Target Young's modulus among crystals that contain lead

This page records a search among 13 crystals that contain lead for a Young's modulus of 33.9 GPa, within 8.0 GPa. Each candidate is calculated in turn with PBEsol in SIESTA. Values of mean nearest-neighbour distance, known for each candidate from previous calculations, are summarised in the following table.

| candidate | structure | mean nearest-neighbour distance (Å) |
|---|---|---|
| BaPbP | P-6m2 | 3.0909 |
| TiSnPb2O6 | Fm-3m | 2.1399 |
| ZnNi2Pb | Heusler | 2.6438 |
| SrGe2PbO6 | Fm-3m | 2.0854 |
| SrSn2PbO6 | P4/mmm | 2.2149 |
| BaPb2 | CdI2 type | 3.2306 |
| LiPb | CsCl type | 3.0521 |
| BaPb2P2 | P-3m1 | 2.8886 |
| TlPb | R-3m | 3.4725 |
| Sn4Pb | I-4m2 | 2.8682 |
| BaZr2PbO6 | Pmm2 | 2.1904 |
| Li2InPb | Heusler | 2.9738 |
| La3Pb | Cu3Au type | 3.5558 |

For crystals that contain lead, earlier results indicate that the Young's modulus is mostly lower when the mean nearest-neighbour distance is larger. This trend was applied when selecting candidates. The search is started with TiSnPb2O6. Its Young's modulus is found to be 200.5 GPa. With the result above the target, LiPb is calculated next, as its mean nearest-neighbour distance of 3.0521 Å is larger. This yields 35.9 GPa. With this, the sought crystal is found, and no further candidates were calculated.